### Selecting from crystals of space group C2 a crystal with a required formation energy

Which of 12 crystals of space group C2 has a formation energy of -2.40 eV/atom, within 0.10 eV/atom? To find out, the formation energy was calculated for one candidate after another with vdW-DF-cx in SIESTA. Earlier calculations give the mean nearest-neighbour distance for every candidate, as shown in the following table.

| candidate | mean nearest-neighbour distance (Å) |
|---|---|
| LaYAg2W4O16 | 1.9301 |
| TaVSi2Ge2 | 2.5621 |
| Zn2Si2As3P | 2.3502 |
| BaCa3Pd2O6 | 2.1305 |
| GaIn2Sb2As | 2.8210 |
| Li4ZrTiO6 | 2.0216 |
| MnNiP2S6 | 2.1543 |
| Ba3CaPd2O6 | 2.2080 |
| HfTaSi2Ge2 | 2.6345 |
| BiSbBr6 | 2.8572 |
| ZrTaSi2Ge2 | 2.6429 |
| LuScSi2O7 | 1.7363 |

Earlier results for crystals of space group C2 show that those with a larger mean nearest-neighbour distance mostly have a higher formation energy, and this was used to guide the choice of candidates. The calculation for Zn2Si2As3P, the first candidate, gives -0.16 eV/atom. The value is above the target, so the next candidate has a smaller mean nearest-neighbour distance. This is LuScSi2O7 (1.7363 Å), which gives -3.29 eV/atom. Based on a straight line through the last two results, the mean nearest-neighbour distance needed is about 1.9109 Å. The closest remaining candidate is LaYAg2W4O16 (1.9301 Å), giving -2.44 eV/atom. As this falls within the tolerance, this crystal is the one sought, and no further crystals were examined.